Among 10 crystals that contain hafnium, one with a band gap of 3.3 eV, within 0.1 eV, is sought. Candidates are calculated one at a time with HSE06@PBE in GPAW 26.7.0. Geometries come from a prior relaxation with PBEsol.

The mean atomic mass of each candidate is already known:

| candidate | mean atomic mass (u) |
|---|---|
| Ca2HfSnO6 (P4/mmm) | 47.34 |
| Hf2SN2 (Immm) | 83.41 |
| SrHfSnPbO6 (P4/mmm) | 68.80 |
| Zr3HfO8 (Pmm2) | 48.35 |
| HfSi3O8 (P3) | 32.56 |
| SrHfTaNbO8 (Cm) | 55.66 |
| BaSrZrHfO6 (P4mm) | 59.07 |
| ZrHfS4 (Pmmn) | 66.33 |
| ZrHf2O6 (P-3m1) | 60.47 |
| Sr2ZrHfO6 (P4mm) | 54.09 |

In earlier results for crystals that contain hafnium, the band gap is mostly smaller where the mean atomic mass is higher. Candidates are chosen accordingly.

The search starts with Sr2ZrHfO6, whose band gap comes out as 5.4 eV. To bring the value down, SrHfSnPbO6 with a higher mean atomic mass (68.80 u) is calculated next: 3.8 eV. Since the value is too high, the search moves to a higher mean atomic mass: Hf2SN2 (83.41 u), giving 3.3 eV. The value falls inside the tolerance, so the search stops with this crystal.